Picking from crystals that contain magnesium the crystal closest to a target volume per atom

Question: which of 15 crystals that contain magnesium has a volume per atom of 22.4 Å³, within 0.6 Å³? We calculate the volume per atom with PET-OMat-S in UPET 0.3.1, one candidate at a time. The mean atomic mass of every candidate is already known:

```
candidate           mean atomic mass (u)
MgTiN2 (P3m1)                       25.0
MgTiIn2N4 (P-6m2)                   44.7
Mg4Se3S (P3m1)                      45.8
Mg2GaAgS4 (I-42m)                   44.3
Mg3Cd2O5 (I-4m2)                    37.8
Na2MgSn (P6_3/mmc)                  47.2
MgIrSb2 (R3m)                      115.0
Mg5Se2S3 (R3m)                      37.6
MgCdS2 (P3m1)                       50.2
MgCd5Te5Se (Cm)                    108.6
NaNdMgHg (F-43m)                    98.0
Li4Mg3Bi (Im-3m)                    38.7
MgNiTe4 (P2_1/c)                    98.9
MgPbS2 (I4/mcm)                     73.9
K2Mg3Ga3 (R3m)                      45.0
```

The choice is guided by earlier results for crystals that contain magnesium, in which a higher mean atomic mass mostly meant a larger volume per atom. The first crystal calculated is MgTiIn2N4. Result: 13.6 Å³. The result is below the target, so we move to a higher mean atomic mass. MgPbS2 has 73.9 u and gives 22.2 Å³. So this is the crystal we were looking for.